### Finding the biaxial strain in the (001) plane at which MnFeNi6 (P4/mmm) reaches a target maximum atomic spin moment

Our aim is to find the biaxial strain in the (001) plane at which MnFeNi6 (P4/mmm) has a maximum atomic spin moment of 2.83 μB, within 0.01 μB. To this end we carry out a series of LDA calculations in VASP. The only settings at which we can run the calculation are -1.6, -0.8, 0, +0.8 and +1.6 %.

The first run, at 0 %, gives 2.81 μB. That lies below the target. With only one run we do not yet know which way to move, so we add a run at -0.8 %, which yields 2.79 μB.

If we draw a straight line through the last two results, it meets the target at roughly +0.80 %. We therefore run at +0.8 %, the closest setting available, and obtain 2.83 μB. That falls within the tolerance, so no further runs are needed, and the search is complete after three runs.

The table below collects all of the runs just described, listed in the order in which they were carried out.

| strain (%) | max. spin moment of an atom (μB) |
|---|---|
| 0 | 2.81 |
| -0.8 | 2.79 |
| 0.8 | 2.83 |